# Picking one of the crystals of space group P-3m1 by its maximum zone-centre phonon frequency without LO shift

We have 11 crystals of space group P-3m1. We want one with a maximum zone-centre phonon frequency without LO shift of 807.2 cm⁻¹, give or take 20.0 cm⁻¹. Each candidate is calculated separately with PBE in VASP 6.6.1.

Before we start, let us look at what is known. Earlier calculations provide the mean nearest-neighbour distance of each candidate. The table lists them.

```
candidate   mean nearest-neighbour distance (Å)
Al3Co                                      2.54
LaScAl2O6                                  1.95
AlInCu2S4                                  2.24
Sc2GaInSe6                                 2.67
NaAu3Se2                                   2.68
HfMoN2                                     2.23
Cs2ZrWCl6                                  2.77
KAgBr2                                     3.05
CuAgSn2                                    2.73
Ba2MnSnO6                                  2.14
Al2InN3                                    2.11
```

We can use earlier results for crystals of space group P-3m1. In these, a larger mean nearest-neighbour distance usually comes with a lower maximum zone-centre phonon frequency without LO shift. So the mean nearest-neighbour distance helps us choose.

1. Our first choice is Al3Co. For it we obtain 362.6 cm⁻¹.
2. The target is higher than this. We move to a crystal with a smaller mean nearest-neighbour distance. That is LaScAl2O6, at 1.95 Å. The result is 820.9 cm⁻¹.

So this crystal matches the target of 807.2 cm⁻¹. We can stop the search now.